Adjusting strain along [111] under uniaxial stress to obtain a given minimum optical phonon frequency for Mg2Si (antifluorite)

For Mg2Si (antifluorite), we seek the strain along [111] under uniaxial stress that brings the minimum optical phonon frequency to 253.33 cm⁻¹, allowing a deviation of 0.90 cm⁻¹. The values come from UPET 0.3.1 calculations with PET-MAD-S 1.6. Calculations are available at 0, +0.8, +1.6 and +2.4 % and at no other settings.

A first calculation is made at 0 % and returns 270.09 cm⁻¹. The first run was placed at one end of the range of settings, and its result came out too high. Only settings on one side are left to try, so the search moves to +1.6 %, which gives 262.91 cm⁻¹. That step was in the right direction, though too short. Going on to +2.4 % gives 252.92 cm⁻¹. The target of 253.33 cm⁻¹ is thereby met within the tolerance, after three runs in all. If the runs are interpolated, the setting for exactly 253.33 cm⁻¹ comes out at about +2.367 %.